We seek the biaxial strain in the (111) plane at which Si (diamond) has a volume per atom of 20.203 Å³, to within 0.030 Å³. The answer comes from Stillinger-Weber calculations run in LAMMPS. No settings other than 0, +0.5, +1 and +1.5 % can be run.

The first setting tried is 0 %. It gives 20.023 Å³.

Because stretching a crystal usually gives it more volume, the search can respond to a value that is too low in a definite way. It continues with +1 %. That run gives 20.279 Å³.

Drawing a straight line through the two latest points places the target near +0.70 %. The run is made at +0.5 %, the nearest available setting, and gives 20.150 Å³.

The neighbouring settings +0.5 % and +1 % bracket the target of 20.203 Å³. Neither result lies within the tolerance. The closer of the two is +0.5 %, with 20.150 Å³. A straight line between the two results reaches the target at about +0.71 %.